We search 12 crystals that contain cobalt for a Young's modulus of 40.5 GPa within 1.0 GPa. The Young's modulus of each candidate is calculated separately with rVV10 in the unnamed plane-wave code. We list the mean nearest-neighbour distance of the candidates in the table below. The values are taken from earlier calculations.

| candidate | mean nearest-neighbour distance (Å) |
|---|---|
| CrCo2S4 (P-42m) | 2.1675 |
| ZnCoSe2 (P-4m2) | 2.4990 |
| CrCoCuS4 (P222) | 2.1888 |
| TiCoCl6 (R3) | 2.3815 |
| Ga2CoS4 (P-3m1) | 2.3123 |
| CoCuSe2 (P-4m2) | 2.4189 |
| CdCoSe2 (P-4m2) | 2.6391 |
| Co3IrSi4 (R3) | 2.3532 |
| CoCl2 (R-3m) | 2.4547 |
| CoCl2 (CdI2 type) | 2.4550 |
| Co2CCl2 (P-3m1) | 2.1939 |
| MnCoBr2Cl2 (C2/m) | 2.5442 |

The choice of candidates is guided by earlier results for crystals that contain cobalt. In these, the Young's modulus is mostly lower when the mean nearest-neighbour distance is larger.

Starting with CrCoCuS4, the result is 38.0 GPa. Since the value is too low, CrCo2S4 is taken next for its smaller mean nearest-neighbour distance of 2.1675 Å. The result is 40.8 GPa. The crystal therefore meets the target. No further candidates were examined.